### Screening of single layers for a specified net spin moment per atom

This memo sets out a search among 10 single layers for a net spin moment per atom of 0.327 μB within 0.020 μB, calculating one candidate at a time with LDA in VASP. All structures were first relaxed at the PBEsol level.

Earlier calculations give the following values of density of states near the Fermi level for the candidates.

| candidate | DOS within 0.2 eV of the Fermi level (states/eV per atom) |
|---|---|
| FeNiO4 | 0.39 |
| V3Se4S2 | 0.72 |
| Hf2VSnS8 | 0.37 |
| FeBiSbTe4 | 1.02 |
| YVS6 | 0.38 |
| FeCoO4 | 0.68 |
| Hf2MoSnS8 | 0.48 |
| NiO | 0.96 |
| FeCuO4 | 0.45 |
| FeRhO4 | 0.91 |

The selection draws on earlier results for single layers, in which a higher density of states near the Fermi level has mostly been accompanied by a larger net spin moment per atom.

Starting with YVS6, the net spin moment per atom comes out at 0.069 μB. This is below the target, so a crystal with a higher density of states near the Fermi level was chosen next: V3Se4S2, whose density of states near the Fermi level is 0.72 states/eV per atom. It gives 0.130 μB. Next comes NiO, chosen for its higher density of states near the Fermi level of 0.96 states/eV per atom because the last result was too low, and it yields 0.459 μB. The straight line through the two latest results meets the target at a density of states near the Fermi level of about 0.86 states/eV per atom. Among the remaining crystals FeRhO4, with 0.91 states/eV per atom, is closest, and its result is 0.328 μB. This crystal fits the target, and the search stops here.